Searching films with (110) faces for a wanted electron affinity

I want to find which of 14 films with (110) faces has an electron affinity of 4.030 eV, within 0.100 eV. I calculate the electron affinity one candidate at a time with PBE in GPAW.

The mean nearest-neighbour distance of each candidate is known from earlier calculations:

| candidate | crystal structure | film | mean nearest-neighbour distance (Å) |
|---|---|---|---|
| ZnCl2(110) | I-42d | 8.3 Å | 2.229 |
| Pb2SeS(110) | P4/mmm | 9.2 Å | 2.943 |
| NaCl(110) | rock salt | 16.1 Å | 2.785 |
| SiO2(110) | C222_1 | 13.1 Å | 1.603 |
| PbSe(110) | rock salt | 13.2 Å | 2.900 |
| YIrC2(110) | Amm2 | 8.5 Å | 1.820 |
| TiPtGe(110) | half-Heusler | 10.6 Å | 2.542 |
| CdGeAs2(110) | I-42d | 8.6 Å | 2.495 |
| BSb(110) | zinc blende | 3.7 Å | 2.193 |
| RbKCl2(110) | – | 9 Å, Rb at the surface | 3.154 |
| AlP(110) | zinc blende | 15.5 Å | 2.366 |
| AlAs(110) | zinc blende | 16.2 Å | 2.470 |
| InN(110) | zinc blende | 3.6 Å | 2.066 |
| Al5As3P2(110) | – | 10 Å, P at the surface | 2.413 |

For films with (110) faces, earlier results suggest that the electron affinity is mostly smaller when the mean nearest-neighbour distance is larger. I pick the next candidate with this in mind.

My first calculation is for NaCl(110). The result is 1.950 eV.

That is too low, so I take a crystal with a smaller mean nearest-neighbour distance: InN(110), with 2.066 Å. It gives 4.291 eV.

The last two results define a straight line that reaches the target at a mean nearest-neighbour distance of about 2.146 Å. Of the candidates not yet calculated, BSb(110) (2.193 Å) is closest, and its result is 4.095 eV.

This crystal meets the target within the tolerance, and I stopped after three runs.